It is asked which of 8 crystals that contain iodine has a Fermi velocity of 2.1 ×10⁵ m/s, within 0.1 ×10⁵ m/s. The Fermi velocity is calculated with vdW-DF-cx in SIESTA 5.4.2 for one candidate at a time. The candidates are listed below together with their mean atomic mass, which is already known.

| candidate | mean atomic mass (u) |
|---|---|
| Ni2PI (P-6m2) | 68.81 |
| CoI2 (CdI2 type) | 104.24 |
| YI (P-3m1) | 107.90 |
| SbI2 (I4/mmm) | 125.19 |
| BiI2 (I4/mmm) | 154.26 |
| Co2PI (P-6m2) | 68.94 |
| LaI2 (I4/mmm) | 130.90 |
| FeI2 (CdI2 type) | 103.21 |

In earlier results for crystals that contain iodine, the Fermi velocity mostly rises with the mean atomic mass, a higher mean atomic mass going with a higher Fermi velocity. This trend guides the selection. As the first candidate, LaI2 is taken. Its Fermi velocity comes out as 4.5 ×10⁵ m/s. Since the value exceeds the target, a candidate with a lower mean atomic mass is chosen, namely CoI2 (104.24 u). The calculation yields 2.0 ×10⁵ m/s. With this, the crystal that was sought has been found.